**Finding the biaxial strain in the (001) plane that gives NbMo3Se8 (Pmm2) a target volume per atom**

The goal is a volume per atom of 19.9 Å³, within 0.1 Å³, for NbMo3Se8 (Pmm2), and the setting we vary is the biaxial strain in the (001) plane. All runs use PBE+D3(BJ) in VASP. The calculations can only be carried out at -2.25, -1.5, -0.75 and 0 %, so the answer has to come from among these settings.

A first run at -2.25 % comes out at 19.2 Å³. Our current value is too low. Physics points the way here: stretching a crystal usually gives it more volume. Following that, we moved to -0.75 % and obtained 19.7 Å³. The linear estimate from the last two runs is about -0.15 %. The closest setting we can use is 0 %, which yields 20.0 Å³. The result is within the tolerance, which completes the search after three runs.